Among 11 indium-doped crystals that contain copper, a crystal with a change in volume per atom of 1.94 %, within 0.10 %, was sought. Candidates were calculated one after another using HSE06 in the unnamed plane-wave code. For each candidate, distance to the site's neighbours was available from earlier calculations and is shown here.

```
candidate    crystal structure                      defect  mean distance to neighbours (Å)
Cu3Au               Cu3Au type  In-doped, cell of 32 atoms                           2.7031
CuAgHgGeTe4                I-4  In-doped, cell of 32 atoms                           2.7826
Cu2GeS3                   Imm2  In-doped, cell of 30 atoms                           2.4717
ZnCuAgSnTe4                I-4  In-doped, cell of 32 atoms                           2.8002
ZnCu2SiS4               Pmn2_1  In-doped, cell of 32 atoms                           2.6447
CuSn2Sb3                    Cc  In-doped, cell of 36 atoms                           2.8304
Ca2CuO3                   Immm  In-doped, cell of 30 atoms                           2.0362
Cu2ZnSnSe4               I-42m  In-doped, cell of 40 atoms                           2.6054
Sr2Cu3O5                  Cmmm  In-doped, cell of 40 atoms                           2.0619
Zn2AlCuTe4               I-42m  In-doped, cell of 40 atoms                           2.7887
ZnCu2GeS4               Pmn2_1  In-doped, cell of 32 atoms                           2.4457
```

The choice was guided by earlier results for indium-doped crystals that contain copper: in most of them, a larger distance to the site's neighbours came with a smaller change in volume per atom.

For the first candidate, In-doped Ca2CuO3, the calculated change in volume per atom was 3.49 %. To bring the value down toward the target, In-doped ZnCu2GeS4 was taken next for its larger distance to the site's neighbours of 2.4457 Å. The result was 1.67 %. Being too low, the value called for a crystal with a smaller distance to the site's neighbours. In-doped Sr2Cu3O5, at 2.0619 Å, was chosen and gave 1.71 %. Outcome of the search: no match. Following the results and the rule used to choose candidates, the distance to the site's neighbours of the wanted crystal was expected to lie between 2.0362 Å and 2.0619 Å. No untried candidate was in that window. The closest value, 1.71 %, came from In-doped Sr2Cu3O5.